Which of the crystals of space group P3m1 has the wanted band gap

We have 9 crystals of space group P3m1. We want one whose band gap is 1.3 eV, give or take 0.1 eV. Candidates are calculated one by one with HSE06@PBE in GPAW. Before these calculations, each crystal structure had been relaxed with LDA.

The known values of mean atomic mass for the candidates are as follows.

| candidate | mean atomic mass (u) |
|---|---|
| AlBN2 | 16 |
| MgZn2CdO4 | 41 |
| Zn8SeS7 | 52 |
| CaZnSeS | 54 |
| Mg3ZnS4 | 33 |
| SiC | 20 |
| Al5BPN5 | 21 |
| Si7SnC8 | 26 |
| CdPbTeSe | 132 |

Among crystals of space group P3m1, a higher mean atomic mass mostly goes with a smaller band gap. We use this to choose the next candidate.

Start with Mg3ZnS4. The calculated band gap is 4.0 eV. Too high. The next candidate should have a higher mean atomic mass. We take CdPbTeSe (132 u), which gives 0.8 eV. That is too low. So we pick a crystal with a lower mean atomic mass: CaZnSeS, whose mean atomic mass is 54 u. It gives 2.9 eV. The search ends here without a match. The results so far and the rule behind the search suggest that the wanted crystal should have a mean atomic mass between 54 u and 132 u. None of the untried candidates falls in that range. The closest result was that of CdPbTeSe, at 0.8 eV.